# Reaching a set density in NaLiSb2Se4 (Pmm2) by varying the strain along [001] under uniaxial stress

Goal: find the strain along [001] under uniaxial stress at which NaLiSb2Se4 (Pmm2) has a density of 4.864 g/cm³ (±0.005 g/cm³). All runs used r2SCAN in the unnamed code. Runs are only available at -1, 0, +1 and +2 %.

First run at 0 %, result 4.933 g/cm³. The value is too high, and since stretching a crystal usually lowers its density, the next run uses +2 %. It gives 4.865 g/cm³. That meets the target of 4.864 g/cm³ within the tolerance, so no further runs are needed.